Candidates from a set of 16 yttrium vacancies are calculated in turn, with PBE in Quantum ESPRESSO 7.5, until one has a defect formation energy within 0.30 eV of 8.85 eV. Earlier calculations provide the following outward shift of the neighbours for the candidates.

```
candidate  crystal structure                                     defect  mean outward shift of neighbours (Å)
YPdSb           half-Heusler                Y vacancy, cell of 23 atoms                                 -0.01
YSc2InN4                 R3m                Y vacancy, cell of 31 atoms                                  0.13
YAl2N3                 P-3m1                Y vacancy, cell of 23 atoms                                  0.08
LaYAl2O6                 R32                Y vacancy, cell of 39 atoms                                  0.23
Y2ScAlN4                P2/m  Y vacancy (site 1 of 2), cell of 31 atoms                                  0.09
YSc2AlN4                  P2  Y vacancy (site 1 of 2), cell of 31 atoms                                  0.09
Y3C2I                  P-3m1  Y vacancy (6-fold site), cell of 23 atoms                                  0.13
YSc3Al2N6               P3m1                Y vacancy, cell of 47 atoms                                  0.09
YTaO4                   P2/c                Y vacancy, cell of 23 atoms                                  0.16
Y2MgTe4                P-6m2                Y vacancy, cell of 27 atoms                                 -0.04
YSc2N3                  C2/m                Y vacancy, cell of 23 atoms                                  0.10
Y2SeO2                 P-3m1                Y vacancy, cell of 29 atoms                                  0.28
LaYO3                   P3m1  Y vacancy (site 2 of 3), cell of 44 atoms                                  0.34
Na3CaYSe4              P-43m                Y vacancy, cell of 35 atoms                                  0.69
YB2                   P6/mmm                Y vacancy, cell of 23 atoms                                  0.00
Y3Sc4InN8                 Pm  Y vacancy (site 3 of 3), cell of 31 atoms                                  0.12
```

Previous results for yttrium vacancies relate the two properties. Those with a larger outward shift of the neighbours mostly have a higher defect formation energy, and this directs the choice.

1. The search starts with the Y vacancy in Y2MgTe4, which gives 4.60 eV.
2. This is too low, so a crystal with a larger outward shift of the neighbours is next: the Y vacancy in LaYAl2O6, with 0.23 Å. It gives 11.63 eV.
3. A linear estimate places the target at an outward shift of the neighbours of about 0.12 Å. Among those not yet calculated, the Y vacancy in Y3Sc4InN8 comes closest with 0.12 Å. It yields 8.65 eV.

The target was 8.85 eV. This crystal meets it within the tolerance, so the search stops here.